Which strain along [010] under uniaxial stress brings the density of FeCo9 (Amm2) to 8.759 g/cm³? We accept anything within 0.005 g/cm³. To find out, we run EAM in LAMMPS. Nothing between the listed points is computed. The available settings are -3, -2, -1 and 0 %.

The search begins at -2 %, which gives 8.789 g/cm³.

The value came out too high. What we know is that stretching a crystal usually lowers its density. So 0 % is the sensible next step. It gives 8.730 g/cm³.

From a straight line through the last two runs, the target sits at roughly -1.0 %. Running at -1 %, the closest option, gives 8.757 g/cm³.

That is close enough to the target. The search took three runs.